It was to be determined at which strain along [100] under uniaxial stress the volume per atom of Mo2Si3Ge (Amm2) comes to 13.616 Å³ within 0.010 Å³. Calculations were performed with GPAW at the PBEsol level. For this search, computations are limited to the settings -0.8, 0, +0.8 and +1.6 %.

The search was started at 0 %. The result was 13.691 Å³. A value that is too high has been obtained up to this point. Since stretching a crystal usually gives it more volume, the setting −0.8 % is selected next, and the result is 13.613 Å³. The target of 13.616 Å³ is thus met within the tolerance, and the search is ended after two runs.